Screening sheets that contain iodine by band gap

Using r2SCAN+D3(BJ) in VASP, I calculate the band gap of 9 sheets that contain iodine one at a time until one gives 1.931 eV within 0.100 eV. From earlier calculations, I already have the mean nearest-neighbour distance for every candidate:

```
candidate          form  mean nearest-neighbour distance (Å)
MgZnI4         2 layers                               2.8659
Lu2CIBrN   single layer                               2.1467
YCI        single layer                               2.2509
LaI3       single layer                               3.1763
MoPI           3 layers                               2.5562
Cd2I3Cl        3 layers                               2.8708
BiSbS2I2       2 layers                               2.7432
SbI3       single layer                               3.0332
BiIO           2 layers                               2.6863
```

I chose candidates with this in mind: among sheets that contain iodine, earlier results show that the band gap is mostly larger where the mean nearest-neighbour distance is larger.

My first calculation is for MgZnI4 and gives 2.470 eV. That is too high, so I take a crystal with a smaller mean nearest-neighbour distance next: BiSbS2I2, with 2.7432 Å. It gives 1.940 eV. With this result, the search is complete. This is the crystal I was after.